## Finding the pressure that gives Mo2S3O3 (C2/m) a desired lattice parameter a

At which pressure does the lattice parameter a of Mo2S3O3 (C2/m) come to 8.411 Å, within a tolerance of 0.007 Å? To answer this, a series of PBEsol calculations was run in VASP. Calculations are available only at 0, 2.5, 5 and 7.5 GPa, so the answer can be given only in terms of these settings.

At 0 GPa, the initial run produces 8.463 Å. The value obtained so far is too high, and since pressure usually shortens the lattice parameters, the next run was placed at 5 GPa, which gave 8.365 Å. A linear estimate based on the last two runs puts the target near 2.7 GPa. Since the closest setting available is 2.5 GPa, the run is made there, with a result of 8.413 Å. Since this agrees with the target of 8.411 Å within the tolerance, no further runs are needed.